## Maximum zone-centre phonon frequency without LO shift across crystals that contain zirconium

Which of 16 crystals that contain zirconium gives a maximum zone-centre phonon frequency without LO shift of 247.24 cm⁻¹? We accept results within 20.00 cm⁻¹. Calculations use MACE-MPA-0 in MACE 0.3.16, one candidate at a time. We already have volumes per atom for all candidates from earlier calculations. They are listed below.

```
candidate   structure  volume per atom (Å³)
ZrSi2GeO8          P3                  19.0
Zr2TiVSi8          P2                  14.9
ZrHfAs4        Pmn2_1                  19.0
ZrHf4C4N          R3m                  12.5
ZrCrCu6          Pmm2                  13.7
Zr5CN4           C2/m                  12.4
ZrZn2Ga        P4/mmm                  16.8
ZrNbSi2O8         I-4                  10.0
ZrNbO4           R-3m                  11.0
Zr2HfTiSe8      I-42m                  24.0
LiZr2InNi        Cmmm                  18.7
ZrNiRuSi2       I-4m2                  14.7
Sc2ZrPbO6         R32                  13.2
ZrPtSi2Ge2         C2                  16.7
Zr3HfO8          R-3m                  11.3
ZrCrAgS4         Imma                  20.8
```

The choice is guided by earlier results for crystals that contain zirconium. They show that a larger volume per atom mostly comes with a lower maximum zone-centre phonon frequency without LO shift.

The first candidate is ZrSi2GeO8. Its maximum zone-centre phonon frequency without LO shift comes out as 1066.40 cm⁻¹.

Above target. The next choice is Zr2HfTiSe8, with a larger volume per atom of 24.0 Å³. Its result is 238.79 cm⁻¹.

This crystal meets the target of 247.24 cm⁻¹ within the tolerance. We stop here, after two runs.